Which pressure gives GaCuCl4 (Cmmm) the wanted minimum direct gap

I want to know at which pressure the minimum direct gap of GaCuCl4 (Cmmm) reaches 0.422 eV, within 0.020 eV. I answer this with PBEsol+D3 calculations in GPAW. The geometries come from an earlier relaxation with PBEsol. The available runs cover 0, 2, 4, 6 and 8 GPa and nothing in between.

The run at 2 GPa comes out at 0.252 eV.

The result lies below the target. I do not yet know which way to go, so I try 6 GPa, which gives 0.429 eV.

That is close enough, so no further runs were needed.

An interpolation between the runs puts exactly 0.422 eV at about 5.84 GPa.